### Search of crystals that contain molybdenum by volume per atom

Goal: a volume per atom of 15.53 Å³, within 0.40 Å³. Candidates: 12 crystals that contain molybdenum. Method: PET-MAD-S 1.6 in UPET, one candidate per run. Known values of the mean atomic mass for all candidates:

| candidate | structure | mean atomic mass (u) |
|---|---|---|
| MoSi2 | P6_222 | 50.71 |
| TiMoCN | R3m | 42.46 |
| W2MoSi5Ge | I4mm | 75.19 |
| Mo2As3P | Cm | 74.61 |
| WMoSe6 | P4/mmm | 94.20 |
| WMoSi4 | Cmme | 65.36 |
| WMo3N2 | Imm2 | 83.28 |
| ReMoTe2S2 | Imm2 | 100.25 |
| RhIrMo6 | P-4m2 | 108.85 |
| W2MoSi3C3 | I4mm | 64.88 |
| TaWMo3P5 | P3m1 | 80.75 |
| HfMoC | P31m | 95.48 |

Among crystals that contain molybdenum, earlier results link mean atomic mass and volume per atom. A higher mean atomic mass mostly means a larger volume per atom. We pick candidates on that basis.

The calculation for MoSi2 comes first. It gives a volume per atom of 13.24 Å³.

The result is below the target. We pick a crystal with a higher mean atomic mass. This is W2MoSi3C3, at 64.88 u. It gives 11.44 Å³.

The result for W2MoSi3C3 moved away from the target. This goes against the rule of thumb. So the mean atomic mass is not all that counts. The search goes on. We are below the target. The next crystal, TaWMo3P5, has a higher mean atomic mass (80.75 u) and gives 14.70 Å³.

A straight line through the last two results puts the target at a mean atomic mass of about 84.79 u. Of those left, WMo3N2 comes nearest, with 83.28 u. It gives 12.14 Å³.

WMo3N2 went the wrong way, against the rule of thumb. The mean atomic mass alone does not decide the result. We continue. Since the result is below the target, we pick HfMoC, with a higher mean atomic mass of 95.48 u. Result: 14.07 Å³.

The last two results give a straight line. The target lies at a mean atomic mass of about 104.71 u. Of the candidates left, RhIrMo6 is closest (108.85 u). It gives 15.26 Å³.

The result meets 15.53 Å³. This is the crystal we sought, found after six runs.